# Determining the isotropic strain needed for a given volume per atom of Al (fcc)

Here the aim is to adjust the isotropic strain until the volume per atom of Al (fcc) comes within 0.10 Å³ of 16.48 Å³. Each run is a calculation with LDA in the unnamed plane-wave code. It should be kept in mind that runs are possible at -3, -2.5, -2, -1, -0.5, 0, +0.5, +1, +1.5, +2, +2.5 and +3 % and at no other settings.

To begin with, we try 0 %, and the result is 15.81 Å³. The value so far is too low. We know that a stretched lattice has more volume per atom, so the next setting to try is +2.5 %. It gives 17.02 Å³. A straight line through the last two results reaches the target at about +1.38 %. The nearest available setting is +1.5 %, which gives 16.53 Å³. Since this value is close enough to the target of 16.48 Å³, the search is complete. It took three runs.